The work function of films that contain zinc: a search for a given value

To find a crystal among 9 films that contain zinc with a work function of 3.9 eV, within 0.1 eV, the candidates were calculated one by one with r2SCAN, using VASP. Values of the mean nearest-neighbour distance for all candidates came from earlier calculations and are shown below.

| candidate | crystal structure | film | mean nearest-neighbour distance (Å) |
|---|---|---|---|
| Zn2C(001) | P4_2/mnm | 4.9 Å | 1.926 |
| ZnNiS4(010) | P2_1/c | 11.4 Å | 2.166 |
| ScZn(110) | CsCl type | 14.0 Å | 2.869 |
| ZnCuTeS(11-20) | R3m | 5.7 Å | 2.308 |
| ZnAg3(0001) | P6_3/mmc | 11.6 Å | 2.834 |
| ZnGeN2(10-10) | R-3m | 5.1 Å | 1.921 |
| ZnAsS(010) | Pnma | 5.5 Å | 2.334 |
| ZnO(110) | rock salt | 4.5 Å | 2.086 |
| MgZnO2(010) | Cmmm | 11.7 Å | 1.913 |

Earlier results for films that contain zinc showed that those with a larger mean nearest-neighbour distance mostly had a smaller work function, and this guided the choice of candidates. The calculation for ZnO(110), the first candidate, gave 4.9 eV. The result was too high. A candidate with a larger mean nearest-neighbour distance was therefore chosen, ZnAg3(0001) at 2.834 Å, and it gave 4.6 eV. This was too high, so a crystal with a larger mean nearest-neighbour distance was tried next: ScZn(110), with a mean nearest-neighbour distance of 2.869 Å. It gave 3.9 eV. The search therefore ended with this crystal, which came within the tolerance of the target.